Choosing the biaxial strain in the (001) plane at which HfH2 (I4/mmm) attains a required electron mean free path at 300 K

At which biaxial strain in the (001) plane does the electron mean free path at 300 K of HfH2 (I4/mmm) reach 18.29 nm, to within 0.20 nm? Calculations with r2SCAN in the unnamed plane-wave code are used to find out. A run may be requested at -0.8, 0, +0.8 and +1.6 %, but not at any other setting.

The first run, at 0 %, gives 15.63 nm.

Too low, then. Since one run alone does not indicate the direction, we make a second at +1.6 % and obtain 18.27 nm. Since this is close enough to 18.29 nm, the search ends at this point.